# Density of CoNi2PdSi4 (Pm) as a function of biaxial strain in the (001) plane

Calculations in SIESTA 5.4.2 with PBEsol are used here. They should find the biaxial strain in the (001) plane at which CoNi2PdSi4 (Pm) reaches a density of 6.63 g/cm³, within 0.02 g/cm³. Each run must use one of the listed settings. These are -3, -1.5, 0, +1.5 and +3 %.

First try: 0 %. This gives 6.58 g/cm³.

Here the result is too low. It is known that stretching a crystal usually lowers its density. Following this, we try −1.5 %. It yields 6.69 g/cm³. At this point the search stops. Neither −1.5 % nor 0 % is within the tolerance, although 6.63 g/cm³ lies between their results. The two are neighbours. Closest is 0 %, with 6.58 g/cm³. Interpolating linearly gives about −0.7 % for the target.